Among 16 crystals that contain selenium, one with a density of 5.02 g/cm³ within 0.10 g/cm³ is sought. The calculations use PBE in VASP, one candidate at a time. Each candidate comes with a known mean atomic mass, listed here.

| candidate | structure | mean atomic mass (u) |
|---|---|---|
| MnZnCd2Se4 | Cm | 83 |
| Cd2Sn2Te3Se | P4/mmm | 116 |
| Mg3PbTe2Se2 | Pm | 87 |
| MgCd2HgSe4 | Pmm2 | 96 |
| Zn3CdTe2Se2 | Cmm2 | 90 |
| SrLi2Ta2Se7 | I4/mmm | 85 |
| Cd5PbTe5Se | P3m1 | 124 |
| AlGaCu2Se4 | I-4 | 67 |
| Mg3CdSe2S2 | P3m1 | 51 |
| CdPb4Se5 | I-4m2 | 134 |
| MgHg3SeS3 | Pm | 100 |
| Hg4Te2SeS | R3m | 146 |
| Hg3PbTe2Se2 | Pm | 153 |
| Mg3Cd5SeS7 | R3m | 59 |
| Ge4Te2SeS | C2/m | 82 |
| Mg3B2Se6 | Pnnm | 52 |

Among crystals that contain selenium, a higher mean atomic mass has mostly gone with a higher density in earlier results, and the choice here follows this. The search begins with MgHg3SeS3, which gives 6.19 g/cm³. Too high. Next is AlGaCu2Se4, whose mean atomic mass of 67 u is lower, with a result of 4.98 g/cm³. Here the result is within the tolerance around the target 5.02 g/cm³, so this is the crystal sought.